# A target minimum direct gap among crystals that contain tin

Target: a minimum direct gap of 4.3 eV, within 0.1 eV, among 13 crystals that contain tin. Candidates were calculated one by one with HSE06@PBE in GPAW 26.7.0. All structures were relaxed with PBEsol before these calculations. Known values of the mean atomic mass for the candidates are as follows.

| candidate | structure | mean atomic mass (u) |
|---|---|---|
| Hf4Zn3SnO12 | Im-3 | 61 |
| HfSnS4 | P2_1 | 71 |
| Mg4SiGeSn2N8 | P1 | 34 |
| Ag2SnBr6 | Fm-3m | 90 |
| Sr3Hf2SnO9 | P-3m1 | 59 |
| CsLaSn2O6 | I-42m | 61 |
| Ga4SiSnO10 | Amm2 | 37 |
| Zr2SnPbO6 | P4/mmm | 60 |
| HfSnO4 | Pnc2 | 60 |
| CsKSn2I6 | P4/mmm | 117 |
| BaSnS2 | P2_1/c | 80 |
| WSnO5 | I4mm | 55 |
| MgSnBi2O6 | P4/mmm | 66 |

Among earlier results for crystals that contain tin, those with a higher mean atomic mass mostly have a smaller minimum direct gap, which guides the choice here.

We began with HfSnS4, which gives 1.6 eV. The result is below the target, so we moved to Ga4SiSnO10, whose mean atomic mass is lower at 37 u. It gives 4.3 eV. At 4.3 eV, Ga4SiSnO10 meets the target, and the search needed two runs.